We look for a crystal with a transverse speed of sound of 0.843 km/s, give or take 0.090 km/s, among 9 crystals that contain lithium. The calculations use PW91 in SIESTA and are done for one candidate at a time.

From earlier calculations we already know the volume per atom of every candidate. These values are collected in the following table.

| candidate | volume per atom (Å³) |
|---|---|
| Li4Zr3Ti (I4mm) | 20.824 |
| Li2InNi (F-43m) | 15.011 |
| LiPt3 (Cu3Au type) | 14.606 |
| LiZnAlF6 (P312) | 10.482 |
| NaLiS (half-Heusler) | 20.224 |
| Na3LiBr4 (P-43m) | 33.833 |
| Li2ZrTi (Imma) | 20.041 |
| LiNbO3 (R-3) | 11.463 |
| Na3LiI4 (P-43m) | 42.928 |

For crystals that contain lithium, earlier results suggest that the transverse speed of sound tends to be lower when the volume per atom is larger. We let this guide the search.

A calculation for Li4Zr3Ti comes first and yields 2.184 km/s. This is too high, so we turn to a crystal with a larger volume per atom: Na3LiBr4, with 33.833 Å³. It gives 0.783 km/s. The result fits the target of 0.843 km/s, so this is the crystal we wanted. In all, the search took two runs.